We now ask at which biaxial strain in the (001) plane the density of TiNbAl5Cu (P4/mmm) reaches 4.736 g/cm³, to within 0.010 g/cm³, and we answer this with calculations using PET-MAD-S 1.6 in UPET. The calculations, however, can be carried out only at -2, -1, 0, +1 and +2 %, so any answer has to come from among these settings.

Our first run is made at -1 % and returns 4.661 g/cm³. To correct a value that is too low, we use the fact that stretching a crystal usually lowers its density. It points to -2 % as the next setting, for which we find 4.734 g/cm³. The result therefore lies close enough to the target of 4.736 g/cm³, and we stop after two runs.